## Crystals of space group P4mm screened for a given band gap

Sought is a crystal among 8 crystals of space group P4mm whose band gap is 1.336 eV (within 0.060 eV). Candidates are calculated one after the other with rev-vdW-DF2, using VASP. From earlier calculations, the following values of formation energy are available for the candidates:

| candidate | formation energy (eV/atom) |
|---|---|
| LiBiO2 | -1.5783 |
| LiSbO2 | -1.6583 |
| CuGe2Sn3O6 | -1.2025 |
| TiNbCr2N2 | -1.0298 |
| ScInPCl | -0.8612 |
| ZnGeSn2O4 | -1.2858 |
| GeSn5O6 | -1.4062 |
| Zn3Sn5O8 | -1.3301 |

Earlier results for crystals of space group P4mm show that those with a higher formation energy mostly have a smaller band gap. This was used to guide the choice of candidates. A first calculation for CuGe2Sn3O6 yields 0.000 eV. The result is below the target. LiSbO2, whose formation energy is lower (-1.6583 eV/atom), is calculated next, and 1.372 eV is obtained. The search is complete at this point. The crystal sought is this one, found after two runs.